Candidate by candidate, HSE06 calculations in VASP test 11 crystals of 5 elements for a band gap within 0.200 eV of 3.574 eV. The atomic positions and cell shapes are relaxed beforehand with LDA. Below, each candidate appears with its known mean atomic mass.

| candidate | structure | mean atomic mass (u) |
|---|---|---|
| HfSi2GeN4O2 | P1 | 39.53 |
| Mg2ZnCd2HgTe6 | C2 | 108.75 |
| SrHfTiPbO6 | I-4 | 61.72 |
| Ba2SrCaTi4O12 | I4/mmm | 39.29 |
| Cd2Hg3PbSe3S3 | P31m | 113.91 |
| SrCaZnWO6 | Pc | 47.29 |
| AgAuHgSiTe4 | I-4 | 130.49 |
| K2Li8TaNbO10 | P1 | 25.80 |
| Ca2LiLaTi4O12 | I4/mmm | 30.47 |
| LuY2ScTa4O16 | C2 | 57.40 |
| Y2Sc6AlInN10 | P1 | 36.47 |

Earlier results for crystals of 5 elements show that those with a higher mean atomic mass mostly have a smaller band gap. This trend guides the choice of candidates. The search starts with Y2Sc6AlInN10. Its band gap is 1.512 eV. To raise the value, we try K2Li8TaNbO10, with a mean atomic mass of 25.80 u, which is lower. It returns 5.729 eV. A linear estimate from the last two results points to a mean atomic mass near 31.25 u. The closest candidate left is Ca2LiLaTi4O12, at 30.47 u, which yields 3.441 eV. The result meets the target of 3.574 eV, so this crystal is the answer.